Finding the biaxial strain in the (001) plane that gives GaP (zinc blende) a desired volume per atom

This section seeks the biaxial strain in the (001) plane at which GaP (zinc blende) attains a volume per atom of 21.329 Å³, to within 0.050 Å³, using PBE+D3 as implemented in CP2K. Calculations are available only at -1.5, 0, +1.5 and +3 %, so the answer can be given only in terms of these settings.

At 0 %, the initial run produces 20.643 Å³. The value obtained so far is too low, and since stretching a crystal usually gives it more volume, the next run was placed at +1.5 %, which gave 20.988 Å³. The last two runs, joined by a straight line, suggest that the target lies at about +3.0 %. The next run therefore uses +3 %, the nearest setting available, and gives 21.319 Å³. This lies within the tolerance of the target, and the search therefore ends here.

For reference, the table that follows lists every run discussed so far, arranged in the sequence in which it was performed.

| strain (%) | volume per atom (Å³) |
|---|---|
| 0 | 20.643 |
| 1.5 | 20.988 |
| 3 | 21.319 |